This section searches for the strain along [111] under uniaxial stress that brings the volume per atom of PtSn2 (fluorite) to 23.67 Å³, within 0.01 Å³. All runs use MACE-MPA-0 in MACE. Our runs are limited to the settings -3, -1.5, 0, +1.5 and +3 %.

We begin with a run at 0 %, which gives 23.52 Å³.

The current value is too low, and stretching a crystal usually gives it more volume. The next setting is therefore +1.5 %. It returns 23.59 Å³.

The last two runs suggest, by a straight line, that the target lies at about +3.2 %. We therefore run at +3 %, the closest available choice, and get 23.67 Å³.

This meets the target of 23.67 Å³ within the tolerance, and the search finishes after three runs.

Here are all the runs described above, listed from first to last:

| strain (%) | volume per atom (Å³) |
|---|---|
| 0 | 23.52 |
| 1.5 | 23.59 |
| 3 | 23.67 |